# Searching crystals of four elements for a target band gap

Which of 10 crystals of four elements has a band gap of 2.586 eV, within 0.100 eV? The band gap is calculated with WC in SIESTA 5.4.2 for one candidate at a time.

The formation energy of every candidate is known from previous calculations and is collected in the following table.

```
candidate   structure  formation energy (eV/atom)
CdHgSeS          P3m1                      −0.424
NbCrW2C4         Pmm2                      −0.163
TiZn2GeO6          R3                      −2.178
AlGaAsN          P3m1                      −0.465
Zn2SiSnBi4        I-4                       0.253
BaSr2Zr3O9       Cmmm                      −3.562
SrCaZr2O6       I-42m                      −3.486
HfTiGe2O8       I-4m2                      −2.556
Hf2SiSnO8          Pm                      −2.950
NaLiSc2O4        C2/m                      −3.089
```

For crystals of four elements, previous results indicate that the band gap is mostly smaller where the formation energy is higher. The search uses this to select candidates. The first candidate is AlGaAsN, whose band gap comes out as 0.000 eV. To raise the value, a crystal with a lower formation energy is needed. Hf2SiSnO8, with −2.950 eV/atom, gives 2.518 eV. This crystal meets the target, and the search ends after two runs.